At which biaxial strain in the (0001) plane does the volume per atom of Hf2NbCr2N5 (R3m) reach 9.759 Å³, to within 0.010 Å³? We answer this with LDA calculations in VASP. The set of possible settings is limited to -3, -2, -1 and 0 %.

The search begins with a run at −3 %, which gives 9.469 Å³. Our value is too low. It is known that stretching a crystal usually gives it more volume. Following that, we try −1 % and obtain 9.665 Å³. A straight line through the two latest results hits the target at about 0.0 %. The closest setting is 0 %, with a result of 9.765 Å³. That is close enough to the target of 9.759 Å³, and the search stops.

The runs described above are listed here in the sequence in which they were done.

| strain (%) | volume per atom (Å³) |
|---|---|
| −3 | 9.469 |
| −1 | 9.665 |
| 0 | 9.765 |